At what biaxial strain in the (001) plane does the volume per atom of K3TaO8 (I-42m) reach 14.688 Å³, within 0.030 Å³? Calculations with PBEsol in VASP 6.6.1 answer this. Calculations can be done for -1.5, -0.75, 0, +0.75 and +1.5 % and for no other setting.

The first run, at 0 %, gives 14.988 Å³. The result is too high, and stretching a crystal usually gives it more volume. So -1.5 % is the next setting. It yields 14.705 Å³. Close enough to the target of 14.688 Å³. The search ends after two runs.